Sequential PBE calculations in VASP are used to identify, among 13 films with (110) faces, a crystal with an ionisation energy of 5.49 eV within 0.08 eV. Previously calculated band gaps for all candidates are as follows.

| candidate | crystal structure | film | band gap (eV) |
|---|---|---|---|
| GeSe2(110) | I-42d | 8.5 Å | 1.5 |
| Pb6SeS5(110) | P2/m | 11.1 Å | 0.9 |
| SrCa2H2F4(110) | – | 10 Å, H at the surface | 4.5 |
| ZrSeS(110) | Imma | 5.3 Å | 1.1 |
| ZrSiO4(110) | F-43m | 11.7 Å | 1.0 |
| Sc4InN5(110) | I4/mmm | 9.1 Å | 0.9 |
| Cs3K2Cl5(110) | P4/mmm | 5.7 Å | 4.2 |
| GaSb(110) | zinc blende | 17.6 Å | 0.4 |
| SnPb2S3(110) | I4/mmm | 6.0 Å | 1.4 |
| Li3Sb(110) | Fm-3m | 13.9 Å | 1.0 |
| ZnO(110) | zinc blende | 6.5 Å | 1.4 |
| InP(110) | zinc blende | 16.9 Å | 0.9 |
| CdPdO2(110) | Pmna | 5.3 Å | 0.7 |

Previous results for films with (110) faces establish a tendency for the ionisation energy to be higher where the band gap is larger. The search makes use of this. The search starts with Li3Sb(110): 3.88 eV. The value falls short of the target. Cs3K2Cl5(110), whose band gap is larger at 4.2 eV, is calculated next. It gives 5.45 eV. With this result, the crystal matching the target of 5.49 eV is found.